# Identifying a crystal with a prescribed electron affinity among films that contain aluminium

Among 9 films that contain aluminium, one with an electron affinity of 3.94 eV within 0.05 eV is sought. Candidates are calculated one after the other with PBE0@PBE using GPAW. Prior to these calculations, the crystal structures were relaxed with PBEsol. The following table lists the band gap of the candidates, taken from earlier calculations.

| candidate | crystal structure | film | band gap (eV) |
|---|---|---|---|
| AlGa2AsP2(11-20) | P3m1 | 9.8 Å | 2.1 |
| AlN(10-10) | wurtzite | 8.1 Å | 4.5 |
| AlGaIn3As5(010) | Cm | 8.4 Å | 2.3 |
| AlHO2(010) | Pnma | 5.7 Å | 6.9 |
| Al3GaO6(11-20) | R-3 | 7.3 Å | 5.6 |
| Al2AsP(11-20) | R3m | 7.9 Å | 2.5 |
| AlP(10-10) | wurtzite | 13.4 Å | 3.1 |
| Al3In2As5(100) | Imm2 | 4.1 Å | 3.1 |
| AlSb(10-10) | wurtzite | 3.8 Å | 3.2 |

For films that contain aluminium, previous results suggest that the band gap and the electron affinity tend to move in opposite directions: those with a larger band gap mostly have a smaller electron affinity. This serves as a guide in the present search.

The first candidate is Al3GaO6(11-20), with an electron affinity of 3.44 eV. To raise the result, a candidate with a smaller band gap is selected, namely AlN(10-10) (4.5 eV). It yields 2.41 eV. This departs from the rule of thumb: the result for AlN(10-10) lies further from the target, so factors other than the band gap must also play a part. Since the result falls short of the target, the next candidate is chosen with a smaller band gap. This is AlGa2AsP2(11-20), with a band gap of 2.1 eV, and its calculation yields 3.94 eV. The deviation from the target lies within the tolerance. This crystal is accordingly the one sought, found after three runs.